Screening crystals of four elements for a target effective hole mass

You want to know which of 14 crystals of four elements comes to an effective hole mass of 0.345 mₑ, give or take 0.080 mₑ. I work through them one at a time with PBEsol in VASP 6.6.1.

Here is the band gap for each candidate, as known from earlier calculations.

| candidate | structure | band gap (eV) |
|---|---|---|
| Zr2GeSnO8 | I-42m | 2.48 |
| Hf4CoIr3Sb4 | P-43m | 1.21 |
| YSc2Ga3N6 | P3m1 | 0.69 |
| Mg4TeSeS2 | Pm | 1.70 |
| YAl4Ga3N8 | Cm | 2.29 |
| AlGa8InAs10 | P-4 | 0.39 |
| Si3Ge2PbC6 | P31m | 1.66 |
| HfSi2GeO8 | P222_1 | 3.56 |
| ZrSi4GeN8 | F-43m | 2.87 |
| Sc3AlCd2O8 | R-3m | 2.50 |
| MgCdAs2O7 | C2 | 2.23 |
| Sc8AlInN10 | P4/m | 0.53 |
| MgCdSeS | I2_12_12_1 | 1.71 |
| YNbNi2Sn2 | R3m | 0.40 |

I let earlier results for crystals of four elements guide the choice. In those, the effective hole mass is mostly larger where the band gap is larger. Zr2GeSnO8 goes first, at 2.014 mₑ. Too high, so I move to a smaller band gap. YSc2Ga3N6 has 0.69 eV and comes out at 0.624 mₑ. That is too high, so I take a crystal with a smaller band gap next: AlGa8InAs10, whose band gap is 0.39 eV. It gives 0.066 mₑ. Going by a straight line through the last two results, the target lies near a band gap of 0.54 eV. The closest remaining candidate is Sc8AlInN10, at 0.53 eV, which gives 0.402 mₑ. That is within the tolerance, so this is the crystal the search was for.